The aim of this search is to find which of 16 films that contain antimony has an ionisation energy of 4.29 eV, within 0.04 eV. The ionisation energy is calculated for one candidate at a time with PBEsol in VASP.

The candidates and their mean nearest-neighbour distances, as known from earlier calculations, are summarised below.

| candidate | crystal structure | film | mean nearest-neighbour distance (Å) |
|---|---|---|---|
| CoSbS(100) | Pmn2_1 | 3.6 Å | 2.2384 |
| Na2Mg2SbAs(110) | Pmma | 9.0 Å | 2.7793 |
| Zn2Si2Sb2AsP(11-20) | – | 8 Å, P at the surface | 2.3609 |
| In4SbAsP2(010) | Cm | 6.4 Å | 2.5838 |
| Ge2Sb2Te5(010) | Cm | 6.0 Å | 2.7360 |
| AlIn2Sb3(100) | I-4m2 | 4.5 Å | 2.7142 |
| Sn2SbBr(11-20) | P-6m2 | 4.3 Å | 2.9061 |
| BiSb(11-20) | R3m | 6.7 Å | 2.8592 |
| GaInSbN(11-20) | P3m1 | 7.7 Å | 2.1328 |
| BiSb3(11-20) | R3m | 8.8 Å | 2.9200 |
| AlGaSbAs(11-20) | P3m1 | 4.2 Å | 2.4562 |
| GaIn4Sb5(100) | Imm2 | 9.1 Å | 2.7482 |
| Al2Ga3SbAs4(11-20) | R3m | 6.1 Å | 2.4712 |
| BiSbSe3(100) | Pnma | 17.4 Å | 2.7171 |
| Al3In2SbAs4(11-20) | R3m | 4.2 Å | 2.4727 |
| In6Sb2AsP3(010) | Cm | 6.5 Å | 2.5930 |

For films that contain antimony, a larger mean nearest-neighbour distance has mostly been accompanied by a lower ionisation energy in earlier results. This relation is used to direct the search.

The search started from GaIn4Sb5(100), for which the calculated ionisation energy is 4.57 eV. Since the value exceeds the target, the next candidate was chosen with a larger mean nearest-neighbour distance. This is BiSb3(11-20), at 2.9200 Å, and the result was 4.31 eV. This crystal meets the requirement, and the search is accordingly closed.